We want to find the biaxial strain in the (0001) plane at which the density of CoNiMo2Si2 (R-3m) reaches 7.166 g/cm³, within 0.009 g/cm³. To answer this, we run calculations with PBEsol in VASP. The calculations are possible at -1, 0, +1 and +2 % and at no other setting.

The first run, at 0 %, gives 7.120 g/cm³.

So far the result is too low. We know that stretching a crystal usually lowers its density. This points to −1 %, which yields 7.169 g/cm³.

This meets the target of 7.166 g/cm³ within the tolerance, and the search finishes after two runs.

By interpolation between the runs, the value of exactly 7.166 g/cm³ corresponds to about −0.94 %.